The aim here is to find the pressure at which the band gap of CaHfAl2O6 (R32) equals 4.009 eV to within 0.008 eV. The calculations use PBEsol as implemented in GPAW. Calculations are available only at 0, 3, 6, 9 and 12 GPa.

The initial run is made at 0 GPa and gives 3.846 eV.

A value that is too low at the extreme setting of the range leaves only one direction open. The search continued with 6 GPa and obtained 3.933 eV.

From a linear estimate through the last two points, the target lies at about 11.2 GPa. The next run therefore uses 12 GPa and gives 4.008 eV.

This satisfies the tolerance around the target 4.009 eV, and the search concludes after three runs.